Using LDA in VASP, we look for a crystal with an effective hole mass of 0.38 mₑ, within 0.06 mₑ, among 14 crystals of four elements. The candidates are calculated one by one. From earlier calculations we already know the band gap of every candidate. Here they are:

| candidate | structure | band gap (eV) |
|---|---|---|
| Y2Al3GaN6 | P3m1 | 0.5 |
| Al2InBAs4 | Pm | 0.5 |
| Lu2GaInO6 | P-6m2 | 2.1 |
| LaSc2BiO6 | P-3m1 | 1.4 |
| Zn3BeHg3S7 | R3m | 0.3 |
| Al2In3BAs6 | Cm | 0.3 |
| Cs2LiLuCl6 | R-3m | 5.0 |
| Zn3BeCd4Se8 | Pm | 0.8 |
| BaHf2PbO6 | I4mm | 3.4 |
| ZrSnPb2O6 | Pmm2 | 2.3 |
| Ba2TaAlO6 | P4/mmm | 0.8 |
| Be2SiSnN4 | Ama2 | 2.3 |
| MgCd4SeS4 | I-4m2 | 1.1 |
| SrLa2HfO6 | P2_1/c | 4.4 |

To choose the next candidate, we use a trend seen in earlier results for crystals of four elements: those with a larger band gap mostly have a larger effective hole mass. First we calculate Zn3BeCd4Se8 and obtain 0.25 mₑ. We need a higher result, which points to a larger band gap. MgCd4SeS4, with 1.1 eV, gives 0.34 mₑ. That meets the target of 0.38 mₑ within the tolerance, so this is the crystal we wanted.